I look for the strain along [1-100] under uniaxial stress at which the volume per atom of CdSiSbN (P3m1) comes to 21.94 Å³, within 0.01 Å³, using PBE in VASP 6.6.1. I can give results for -0.75, 0, +0.75 and +1.5 % only, since these are the settings at which runs are possible.

The first run, at −0.75 %, gives 21.68 Å³. Because stretching a crystal usually gives it more volume and the current value is too low, the next setting to try is 0 %. It gives 21.76 Å³.

The last two runs, joined by a straight line, point to about +1.69 %. I take +1.5 % as the nearest setting and obtain 21.94 Å³. The target is met at +1.5 %, with 21.94 Å³, after three runs.

All runs mentioned so far are summarized below, in the order they were done.

| strain (%) | volume per atom (Å³) |
|---|---|
| −0.75 | 21.68 |
| 0 | 21.76 |
| 1.5 | 21.94 |